### Biaxial strain in the (100) plane required for a given band gap of SiO2 (Imma)

Calculations with PBE in the unnamed plane-wave code were used to establish at which biaxial strain in the (100) plane the band gap of SiO2 (Imma) comes to 5.403 eV, with a tolerance of 0.005 eV. Only the settings -0.8, 0, +0.8 and +1.6 % can be used for the runs.

An initial calculation at 0 % resulted in 5.386 eV. The value falls short of the target, and with a single point the direction of change is unknown. A second calculation at +0.8 % gave 5.351 eV. The step was in the wrong direction. A run at -0.8 %, on the other side, resulted in 5.401 eV. The target of 5.403 eV is thereby met within the tolerance, and the search was stopped.

The runs are summarised below in chronological order.

```
strain (%),band gap (eV)
0,5.386
0.8,5.351
-0.8,5.401
```